For Nb2O5 (C2/c), the strain along [010] under uniaxial stress is varied until the volume per atom comes within 0.01 Å³ of 12.46 Å³, with each setting calculated in UPET 0.3.1 at the PET-OMat-S+D3(BJ) level. Calculations can be performed only at -1.6, -0.8, 0, +0.8 and +1.6 %.

The first run is made at 0 % and gives 12.37 Å³.

Because stretching a crystal usually gives it more volume and the current value is too low, +1.6 % is chosen for the next run. It yields 12.46 Å³.

This is within the tolerance around the target of 12.46 Å³, and the search is ended after two runs.